Aim of this experiment: find the strain along [010] under uniaxial stress that brings the mean nearest-neighbour distance of Ge2N2O (Imm2) to 1.783 Å (tolerance 0.001 Å). Method: PET-MAD-S 1.6, as implemented in UPET 0.3.1. No settings other than -3, -1.5, 0, +1.5 and +3 % can be used for a run.

Run 1 is made at 0 %. Result: 1.785 Å. Known from physics: stretching a crystal usually moves its atoms apart. With the current value too high, the search moves to -1.5 % and obtains 1.783 Å. With 1.783 Å at -1.5 %, the target of 1.783 Å is reached. In total, two runs were needed.